Among 8 crystals of three elements, we search for one with a linear thermal expansion coefficient at 300 K of 18.6 ×10⁻⁶/K, within 0.6 ×10⁻⁶/K, calculating each candidate in turn with PBE in VASP.

Earlier calculations already give the shear modulus of each candidate, listed below.

| candidate | shear modulus (GPa) |
|---|---|
| Al2RhIr (P4/mmm) | 95.87 |
| CsCaF3 (cubic perovskite) | 26.70 |
| Al4Sb3P (P-43m) | 32.24 |
| CsCaH3 (cubic perovskite) | 19.28 |
| Al2SbP (P-4m2) | 36.15 |
| Ti2TaB6 (R-3m) | 246.60 |
| KNa3Cl4 (Pm-3m) | 12.53 |
| AlB3N4 (P-43m) | 238.81 |

Among crystals of three elements, a higher shear modulus mostly goes with a smaller linear thermal expansion coefficient at 300 K, according to earlier results. The search uses this to pick its next candidate.

1. Al2RhIr goes first, with a linear thermal expansion coefficient at 300 K of 8.9 ×10⁻⁶/K.
2. Too low. We turn to Al4Sb3P, whose shear modulus is lower at 32.24 GPa, and obtain 4.8 ×10⁻⁶/K.
3. Al4Sb3P goes the wrong way, which shows that the shear modulus alone does not decide the outcome. We carry on. Since the value lies below the target, we choose KNa3Cl4 for its lower shear modulus, 12.53 GPa. Its result is 48.1 ×10⁻⁶/K.
4. A linear estimate places the target at a shear modulus of about 25.96 GPa. The candidate nearest to that is CsCaF3, at 26.70 GPa, and it gives 18.6 ×10⁻⁶/K.

This crystal fits the target, and the search finishes after four runs.